The aim is to find the biaxial strain in the (010) plane that brings the density of WMo3S8 (Imm2) to 5.88 g/cm³ within 0.02 g/cm³, using PET-OMat-S+D3(BJ) calculations performed in UPET 0.3.1. The available runs are restricted to the settings -1.5, 0, +1.5 and +3 %.

A first calculation at 0 % gives 5.75 g/cm³.

It is known that stretching a crystal usually lowers its density. With the present value too low, the appropriate next setting is -1.5 %, and it gives 5.89 g/cm³.

The value is within the tolerance of the target, so the search stops here, after two runs in total.